The band gap of MgSn3O4 (P4mm) is to be brought to 0.637 eV, within 0.030 eV. The required pressure is found by runs with PBE+D3(BJ), done in VASP. The runs are limited to 0, 2, 4 and 6 GPa.

The search is started at 0 GPa. The result is 0.964 eV. Too high a value was returned by the first run. That run had been made at an extreme setting. For this reason the remaining candidates all lie on one side, and 4 GPa is taken next. The result is 0.426 eV. From a linear estimate, the target is expected near 2.4 GPa. So 2 GPa is used, as the closest setting. The result is 0.643 eV. This lies within the tolerance of the target. The search is finished after three runs.